The 10 crystals of space group R3m are searched for a volume per atom of 31.449 Å³, within 0.700 Å³, by calculating one candidate at a time with PET-OMAD-S in UPET 0.3.1. The candidates, with their known mean atomic mass:

```
candidate   mean atomic mass (u)
Hf2Ti2CN3                     63
In2B5P7                       36
Si9Sn                         37
NbAg3Te3S                    104
Al2GaIn4P7                    57
Ga4SbAs3                      78
K4ZnSbAs                      60
CdGeAsP                       73
AlGa3P4                       45
AlGa3Bi4                     134
```

In earlier results for crystals of space group R3m, the volume per atom is mostly larger where the mean atomic mass is higher. Candidates are chosen accordingly.

The first candidate is NbAg3Te3S, with a volume per atom of 29.853 Å³.

Too low, hence a higher mean atomic mass. AlGa3Bi4, at 134 u, gives 31.758 Å³.

This crystal meets the target 31.449 Å³ within the tolerance and ends the search after two runs.